The density of BaHf2PbO6 (Pmm2) as a function of strain along [001] under uniaxial stress

We want to find the strain along [001] under uniaxial stress at which BaHf2PbO6 (Pmm2) has a density of 9.334 g/cm³, to within 0.007 g/cm³. The calculations use SCAN in VASP. Calculations can be done at 0, +0.8, +1.6 and +2.4 % and at no other settings.

A first run at 0 % comes out at 9.351 g/cm³. We are too high at the moment. Recall that stretching a crystal usually lowers its density. Following that, we try +1.6 % next, which gives 9.281 g/cm³. Between 0 % and +1.6 % lies the answer, so we go to +0.8 % next. The result is 9.315 g/cm³. No setting works here. The settings 0 % and +0.8 % are neighbours, and the target 9.334 g/cm³ falls between their results without either being close enough. The best we can do is 0 %, at 9.351 g/cm³. Interpolating linearly, the target would be hit at about +0.38 %.